Finding a target change in volume per atom among iron-doped crystals

The aim was to find which of 8 iron-doped crystals had a change in volume per atom of 2.474 %, within 0.090 %. The change in volume per atom was calculated for one candidate at a time with PET-OMat-S in UPET. Earlier calculations had already given the distance to the site's neighbours for every candidate, as shown in the following table.

| candidate | crystal structure | defect | mean distance to neighbours (Å) |
|---|---|---|---|
| AlN | zinc blende | Fe-doped, cell of 54 atoms | 1.97 |
| YScSi2O7 | C2 | Fe-doped, cell of 33 atoms | 1.85 |
| ThAl8Pd4 | I4/mmm | Fe-doped, cell of 26 atoms | 2.62 |
| AlCo2Si2 | P-3m1 | Fe-doped, cell of 45 atoms | 2.47 |
| CoF2 | P4_2/mnm | Fe-doped, cell of 24 atoms | 2.10 |
| Pt2SiGe | Pmc2_1 | Fe-doped, cell of 32 atoms | 2.65 |
| Al6Ni3PtRu2 | P4/mmm | Fe-doped, cell of 48 atoms | 2.71 |
| NiO | R-3m | Fe-doped, cell of 28 atoms | 2.17 |

For iron-doped crystals, earlier results indicated that the change in volume per atom is mostly smaller where the distance to the site's neighbours is larger. This was used to pick candidates. The search started from Fe-doped CoF2, which gave 0.722 %. The value fell short of the target, so the search moved to a smaller distance to the site's neighbours, taking Fe-doped YScSi2O7 (1.85 Å). It gave 2.417 %. The search ended here, since this crystal was the one being looked for.